We sought the biaxial strain in the (001) plane at which the volume per atom of SrFeNO2 (P4/mmm) reaches 12.45 Å³, within 0.05 Å³. The volume per atom was calculated with SevenNet-0 in SevenNet 0.13.0. Only -2, -1, 0, +1 and +2 % are available as settings for the runs.

Starting at +1 %, we obtain 12.20 Å³.

It is known that stretching a crystal usually gives it more volume. The result so far was too low, so the next setting was +2 %. This gave 12.42 Å³.

The search stops here, since the result matches 12.45 Å³ within the tolerance.